Calculations with r2SCAN+D4 in VASP were made to find at which pressure the density of Mg2Cd2TeS3 (Pmmm) would come to 5.026 g/cm³, with a tolerance of 0.020 g/cm³. Only the settings 0, 2, 4 and 8 GPa were open to calculation.

Starting at 0 GPa, the calculation gave 4.902 g/cm³. The current result was too low. As pressure raises the density, the setting was moved to 2 GPa, where the value came out at 5.029 g/cm³.

The result was therefore close enough to the target of 5.026 g/cm³, and no further runs were made. Interpolating between the runs, exactly 5.026 g/cm³ would have been reached at about 1.95 GPa.